Density of HfTiC (R3m) as a function of biaxial strain in the (10-10) plane

Calculations with CP2K at the PBE level are used to find the biaxial strain in the (10-10) plane at which HfTiC (R3m) has a density of 8.89 g/cm³ ± 0.01 g/cm³. No runs are provided outside the set 0, +0.5, +1 and +1.5 %.

The first run, at +1.5 %, gives 8.69 g/cm³. Value so far: too low. Physically, stretching a crystal usually lowers its density. The search therefore moves to +0.5 %, with the result 8.82 g/cm³. A straight line through the last two runs reaches the target at about −0.04 %. The nearest available setting is 0 %, which gives 8.89 g/cm³. That lies within the tolerance, so no further runs are made.